At which biaxial strain in the (10-10) plane does the in-plane stress of TaCuN2 (R-3m) reach -5.824 GPa, within 0.600 GPa? Calculations with PET-OMAD-S in UPET can answer this. Runs were possible at a fixed set of settings only. These were -1.6, -0.8, +0.8 and +1.6 %.

The search begins at +0.8 %, with a result of 3.534 GPa. The current value is too high. Here the physics helps, since more stretching needs more tensile stress. The next setting is therefore -1.6 %. It gives -5.807 GPa. That meets the target of -5.824 GPa, so the search is over.